This search seeks the biaxial strain in the (001) plane for which SiSn3C4 (P-43m) has a mean nearest-neighbour distance of 2.0139 Å, with a tolerance of 0.0006 Å. Each run is a PBEsol calculation performed in VASP. Calculations are available only at the following settings: -0.5, 0, +0.5 and +1 %.

At 0 %, the initial calculation yields 2.0181 Å. The result up to this point is too high. Given that stretching a crystal usually moves its atoms apart, the setting -0.5 % is examined next. It gives 2.0143 Å. The target of 2.0139 Å is thereby met within the tolerance, and the search stops here.